### Control of the density of SrMgSe2 (R-3m) by biaxial strain in the (0001) plane

At which biaxial strain in the (0001) plane does the density of SrMgSe2 (R-3m) reach 4.52 g/cm³, within 0.01 g/cm³? We answer this with PBEsol calculations in VASP. Calculations are available only at -1.5, -0.75, 0, +0.75 and +1.5 %.

Starting at -1.5 % gives 4.61 g/cm³. The result so far is too high. Given that stretching a crystal usually lowers its density, -0.75 % is run next and yields 4.57 g/cm³. A straight line through the last two runs reaches the target at about +0.19 %. The nearest available setting, 0 %, gives 4.52 g/cm³. With this result within tolerance, the search for 4.52 g/cm³ ends.